# Adjusting pressure to reach a target change in volume per atom in CdTe (wurtzite)

Goal: find the pressure at which the change in volume per atom of CdTe (wurtzite) equals -10.20 % to within 0.40 %. Method: rev-vdW-DF2 calculations in CP2K. The available settings are 1.5, 3, 4.5 and 6 GPa. Values between them cannot be run.

Run 1 is at 3 GPa and gives -6.69 %. Too high. A single run does not say which way to change the setting, so the next run is at 1.5 GPa. It gives -3.66 %.

The linear estimate from the last two runs is about 4.7 GPa. At 4.5 GPa, the nearest available setting, the result is -9.26 %. The target is not yet reached, but the direction is correct. The next setting is 6 GPa, which gives -11.50 %. Here the search stops without success. The closest result is -9.26 %, from 4.5 GPa. It is one of two neighbouring settings, 4.5 GPa and 6 GPa, whose results lie on either side of the target of -10.20 %. Neither is within the tolerance. A straight line between these two results meets the target at about 5.1 GPa.